**Searching crystals of two elements for a target maximum zone-centre phonon frequency without LO shift**

Goal: find which of 11 crystals of two elements comes to a maximum zone-centre phonon frequency without LO shift of 1006.97 cm⁻¹, within 30.00 cm⁻¹. I ran SevenNet-l3i5 in SevenNet 0.13.0, one candidate after another.

I had the mean atomic mass for every candidate beforehand. Here it is:

```
candidate           mean atomic mass (u)
Ni3Si (Cu3Au type)                  51.0
V3Mo (P4/mmm)                       62.2
Re2W3 (R-3m)                       184.8
Ta4C5 (I4/m)                        87.1
CrH2 (fluorite)                     18.0
Fe2Ni (I4/mmm)                      56.8
Si3Ge7 (Imm2)                       59.3
GeC (Pnnm)                          42.3
AuPt2 (CdI2 type)                  195.7
FeNi2 (I4/mmm)                      57.7
Al4C3 (R-3m)                        20.6
```

The choice follows a trend seen earlier among crystals of two elements, where a higher mean atomic mass mostly goes with a lower maximum zone-centre phonon frequency without LO shift.

The search starts at Ta4C5, whose maximum zone-centre phonon frequency without LO shift is 689.09 cm⁻¹. Since the result is below the target, I picked GeC, with a lower mean atomic mass of 42.3 u. Its result is 1008.70 cm⁻¹. That is close enough to 1006.97 cm⁻¹, so the search ends with this crystal.